This search looks for the pressure at which the change in volume per atom of Mg2AsBr (R3m) equals -7.9 % within 0.6 %. Each run is a PBE calculation in GPAW. Runs are possible at 2, 4, 6 and 8 GPa, and at no settings outside this list.

The first run, at 8 GPa, gives -20.4 %. Run one was made at the extreme setting and fell short of the target. With the remaining settings all on one side, 4 GPa came next. Its result was -12.7 %.

From the last two runs, a linear estimate gives roughly 1.5 GPa. I use 2 GPa, as close as the settings allow, and get -7.6 %. This result is close enough to the target of -7.9 %, and I end the search after three runs.